Target: minimum direct gap of WS2 (P6_3/mmc) equal to 2.115 eV, within 0.030 eV. The biaxial strain in the (0001) plane needed is found from PBE+D3(BJ) calculations in the unnamed code. The available settings are limited to -2, -1, 0, +1 and +2 %.

Starting at 0 %, a value of 1.831 eV is found.

Too low, but one run does not show which way to go. At +1 %, 1.698 eV is obtained.

The linear estimate is about −2.1 %. Nearest setting: −2 %. Result: 2.131 eV.

This falls within the tolerance, so no further settings were tried.